Of 13 crystals that contain aluminium, we looked for one with a band gap of 3.54 eV to within 0.10 eV, calculating the band gap with LAK in VASP for one candidate at a time. The geometries used here came from an earlier relaxation with PBE.

The mean atomic mass was already known for each candidate and is listed below.

| candidate | mean atomic mass (u) |
|---|---|
| AlGaIn2O6 (R3) | 42.2 |
| AlIn3Sb2As2 (Pmm2) | 95.6 |
| Y2Zr3Al3 (Amm2) | 66.6 |
| La2AlAgAu4 (R-3m) | 150.1 |
| AlGa2N3 (P6_3mc) | 34.7 |
| LuSc2AlO6 (P4/mmm) | 38.8 |
| TiTaAl8 (P2/m) | 44.5 |
| La2Al3BiO9 (Cmmm) | 47.4 |
| Al3Ga2BN6 (P3m1) | 26.3 |
| ScAl2Ru3 (P-3m1) | 67.0 |
| AlPt (CsCl type) | 111.0 |
| YAlInN3 (Imm2) | 45.5 |
| Al2RhIr (P4/mmm) | 87.3 |

In earlier results for crystals that contain aluminium, the band gap was mostly smaller when the mean atomic mass was higher. The candidates were chosen with this in mind. For the first candidate, Y2Zr3Al3, the band gap came out as 0.00 eV. This was too low, so the next candidate had a lower mean atomic mass: Al3Ga2BN6, at 26.3 u. It gave 3.60 eV. With this result the crystal was identified, and the search was complete.